Target: an ionisation energy of 2.839 eV for Li2CdSiO4 (C2/m), within 0.010 eV. The setting varied is thickness of a film with (100) faces, and each run uses r2SCAN in VASP. All structures were relaxed with PBEsol before these calculations. No settings other than 4.8, 9.6, 14.4 and 19.2 Å are available for calculation.

The first run, at 4.8 Å, gives 3.446 eV. The search began at one end of the range, where the value came out too high. Moving to the only side left, 9.6 Å gives 3.086 eV. Not yet far enough, so the search continues to 14.4 Å, which gives 2.837 eV. This is within the tolerance, so the search ends.